# A worked search through crystals that contain boron for a given effective electron mass

The question is which of 9 crystals that contain boron has an effective electron mass of 0.284 mₑ, within 0.010 mₑ. It is answered by calculating the effective electron mass of the candidates one by one, with PBEsol in GPAW. Before these calculations, the crystal structures had been relaxed with r2SCAN.

For each candidate, the band gap has been calculated before. The values are as follows.

| candidate | band gap (eV) |
|---|---|
| B4AsP3 (Cm) | 1.03 |
| Al2B3Sb5 (C2) | 0.65 |
| LiPbBO4 (I-4) | 1.48 |
| B2PN (P-4m2) | 0.47 |
| GaBSbAs (R3m) | 0.69 |
| B3SbAsP (P3m1) | 0.49 |
| SnPbB2O6 (R-3) | 3.25 |
| InBN2 (P3m1) | 0.88 |
| CuBSeS (P-4) | 1.70 |

The choice of candidates can be guided by earlier results for crystals that contain boron. In those, the effective electron mass was mostly larger when the band gap was larger.

The first candidate is SnPbB2O6, for which an effective electron mass of 0.524 mₑ is obtained.

The result lies above the target. For this reason CuBSeS is taken next, as its band gap is smaller (1.70 eV). A value of 0.496 mₑ is obtained.

A smaller band gap should bring the value down, so B2PN is chosen, with 0.47 eV. Its result is 0.279 mₑ.

This crystal is therefore the one that was looked for, and the search is complete.